Finding which of the 13 crystals that contain molybdenum has a Young's modulus of 227 GPa, within 9 GPa, meant calculating the candidates one after the other, which I did with PET-OMat-S in UPET 0.3.1. From earlier calculations, the formation energy of each candidate is already known, as the table below shows.

| candidate | formation energy (eV/atom) |
|---|---|
| ZrTiMoN3 (P3m1) | -1.2324 |
| TaCo4Ni2Mo (Amm2) | -0.1718 |
| Ti2Mo2Si3Ge (Pm) | -0.3319 |
| ZrFe3Mo3Si6 (Cmm2) | -0.3255 |
| Co2NiMo2Si4 (P3m1) | -0.1644 |
| Ti3MoN4 (Cmmm) | -1.3936 |
| Ta3Nb4W2Mo (Amm2) | -0.0418 |
| Ta2WMoN4 (P-6m2) | -0.7319 |
| HfMoSiC (R3m) | -0.3901 |
| Ga7Mo (Fm-3m) | 0.0966 |
| Ta5Mo3 (R32) | -0.0187 |
| Al10CoMo (R-3) | -0.1573 |
| VMoGe4 (Pmc2_1) | -0.1228 |

Since earlier results for crystals that contain molybdenum show that a higher formation energy mostly comes with a lower Young's modulus, I let this guide the choice.

My first choice was ZrFe3Mo3Si6, and its Young's modulus turned out to be 238 GPa.

That is too high, so next I took a crystal with a higher formation energy: TaCo4Ni2Mo, whose formation energy is -0.1718 eV/atom. It gave 284 GPa.

Contrary to the rule of thumb, TaCo4Ni2Mo took the value further from the target, which shows that the formation energy does not decide everything. The search went on nonetheless. Being too high, the result pointed to a crystal with a higher formation energy. That was Ga7Mo, at 0.0966 eV/atom, with a result of 21 GPa.

From a straight line through the last two results I estimated a formation energy of about -0.1136 eV/atom, and VMoGe4, at -0.1228 eV/atom, was the closest one still untried. Its result was 221 GPa.

That matches 227 GPa, so this crystal is the one the search was after.